The target is a volume per atom of 31.798 Å³ for K3SbS4 (Cmc2_1), within 0.070 Å³. The corresponding biaxial strain in the (001) plane is located by a sequence of PBE calculations in VASP 6.6.1. The set of settings at which runs are possible is limited to -1, 0, +1 and +2 %.

The first run, at 0 %, gives 30.789 Å³. The current value is too low. It is known that stretching a crystal usually gives it more volume. The search therefore moves to +1 %, which yields 31.276 Å³. A straight line through the last two runs reaches the target at about +2.1 %. The nearest available setting, +2 %, gives 31.771 Å³. Since this is within the tolerance, the search terminates here, having required three runs.